Calculations with r2SCAN, run in the unnamed plane-wave code, are used to find the strain along [001] under uniaxial stress at which HfTi2CN2 (I4/mmm) has a mean nearest-neighbour distance of 2.0889 Å to within 0.0050 Å. The choice of setting is confined to -4.5, -3, -1.5 and 0 %.

The first run, at 0 %, gives 2.1180 Å. Current value: too high. As stretching a crystal usually moves its atoms apart, the search turns to -1.5 %, which returns 2.0889 Å. This is within the tolerance, so the search ends.